For SrGaSiH (P3m1) we set out to find the biaxial strain in the (0001) plane at which its volume per atom reaches 18.52 Å³, within 0.04 Å³, by calculation with PBEsol in Quantum ESPRESSO 7.5. The calculations could only be carried out at 0, +1.2, +2.4 and +3.6 %, so the answer has to be read from these settings.

The first run, at 0 %, gave 18.04 Å³. Since stretching a crystal usually gives it more volume, and the value found so far was too low, the search shifted to +1.2 %, where the result was 18.28 Å³. Following a straight line through the previous two results, we expected to meet the target at about +2.4 %. The closest available setting, +2.4 %, gave 18.53 Å³. The result matches the target of 18.52 Å³ within the tolerance, and with three runs made the search was finished.